This search determines the strain along [001] under uniaxial stress that brings the band gap of GeO2 (rutile) to 1.518 eV (tolerance 0.030 eV). Each run is a PBE+D3(BJ) calculation in GPAW. Lattice parameters and atomic positions were fixed at the values from a PBE relaxation. Runs are available only at -4.5, -3, -1.5 and 0 %.

The search starts at 0 %, where the value is 1.146 eV. The first result, obtained at the outermost setting, is under the target. All remaining settings therefore lie in one direction, and the next run, with -1.5 %, gives 1.324 eV. The last two results, joined by a straight line, point to about -3.1 %. We run the nearest available setting, -3 %, and obtain 1.511 eV. The result matches the target of 1.518 eV within the tolerance, so the search stops after three runs.

The complete set of runs, in the order they were made, appears in the table below.

| strain (%) | band gap (eV) |
|---|---|
| 0 | 1.146 |
| -1.5 | 1.324 |
| -3 | 1.511 |